Which of 15 crystals that contain germanium has a band gap of 4.8 eV, within 0.1 eV? We answer this by calculating candidates one by one with TPSS in VASP. The table below lists the mean nearest-neighbour distance of each candidate, taken from earlier calculations.

| candidate | mean nearest-neighbour distance (Å) |
|---|---|
| ZrGeO4 (Cmmm) | 1.9623 |
| Cd2GeSn2O8 (C2/m) | 2.0149 |
| Ge2SeS (P4/mmm) | 2.7515 |
| Si3Ge9Sn4 (Cm) | 2.5051 |
| ZnGeN2 (R-3m) | 2.0886 |
| SiGeO4 (P-42_1m) | 1.8021 |
| MgGeN2 (P3m1) | 1.8815 |
| Ca6GeSnO2 (Fm-3m) | 2.5898 |
| Ag2GePbTe4 (Ama2) | 2.7351 |
| PdPtSiGe (Pmc2_1) | 2.4539 |
| HfSi2GeO8 (P3) | 1.6596 |
| SiGe2SnO8 (Imm2) | 1.8592 |
| Si3Ge5 (P3m1) | 2.4237 |
| Si2GeC (Pmn2_1) | 2.0225 |
| Ge2TeS (P4/mmm) | 2.8752 |

The choice is guided by a trend seen in earlier results for crystals that contain germanium: a larger mean nearest-neighbour distance mostly comes with a smaller band gap.

A first calculation for MgGeN2 yields a band gap of 0.2 eV.

This is too low, so we turn to a crystal with a smaller mean nearest-neighbour distance: SiGeO4, with 1.8021 Å. It gives 2.8 eV.

A linear estimate from the last two results suggests a mean nearest-neighbour distance near 1.7410 Å. The closest remaining candidate is HfSi2GeO8, at 1.6596 Å, which yields 4.8 eV.

That settles the search: this crystal is the one that was looked for.